The question is which pressure gives CaSe (rock salt) a maximum zone-centre phonon frequency without LO shift of 194.82 cm⁻¹, with a tolerance of 2.00 cm⁻¹. PBEsol calculations in VASP settle it. The available settings are 0, 2, 4 and 6 GPa. No other setting can be run.

At 6 GPa, the first calculation gives 219.69 cm⁻¹. The first run used the setting at one end of the range, and its result was too high. Only settings on one side remain, so the next run used 4 GPa, which gave 208.59 cm⁻¹.

Drawing a straight line through the last two results puts the target near 1.5 GPa. The run at 2 GPa, the nearest setting, gives 196.06 cm⁻¹. This is within the tolerance. The search is complete after three runs.